The search covers 10 bismuth-doped crystals and looks for a change in volume per atom of 5.87 % within 0.20 %. Each candidate is calculated in turn with r2SCAN in VASP 6.6.1.

Each candidate's distance to the site's neighbours, as obtained in earlier calculations, is given here.

```
candidate   crystal structure                      defect  mean distance to neighbours (Å)
Pb6Te5Se                P-3m1  Bi-doped, cell of 36 atoms                             3.11
TlPbI3                   Cmcm  Bi-doped, cell of 30 atoms                             3.20
Mg3SeS2                  P3m1  Bi-doped, cell of 24 atoms                             2.78
PbSnS2                 P4/mmm  Bi-doped, cell of 32 atoms                             2.88
Zr3HfN4                  Cmmm  Bi-doped, cell of 32 atoms                             2.39
AlCd2AgTe4               Pmm2  Bi-doped, cell of 32 atoms                             2.78
MgCr2O4              I4_1/amd  Bi-doped, cell of 28 atoms                             2.18
LaY2AlO6                   R3  Bi-doped, cell of 30 atoms                             2.37
Zn2SeS                    R3m  Bi-doped, cell of 32 atoms                             2.62
WN                     P6_3mc  Bi-doped, cell of 32 atoms                             2.43
```

Earlier results for bismuth-doped crystals indicate that those with a larger distance to the site's neighbours mostly have a smaller change in volume per atom, and the search uses this.

Starting with Bi-doped TlPbI3, the result is 0.54 %. Too low. A candidate with a smaller distance to the site's neighbours is next, Bi-doped LaY2AlO6 (2.37 Å), which gives 0.69 %. Next, with a smaller distance to the site's neighbours: Bi-doped MgCr2O4 (2.18 Å), giving 5.78 %. This crystal is the one sought, and the search ends.